Question: at which share of Se replaced by S does the volume per atom of ScGeSnSbSe5 (P3m1) reach 23.716 Å³, within 0.100 Å³? The answer is obtained from rVV10 calculations in the unnamed code. Calculations are available only at 0, 40, 60, 80 and 100 %.

Starting at 100 %, the value obtained is 23.240 Å³. The value from the first run, taken at the outermost setting, was too low. This left one side of the range open, and 80 % was tried next, with the result 23.764 Å³. This meets the target within the tolerance. No further runs were made.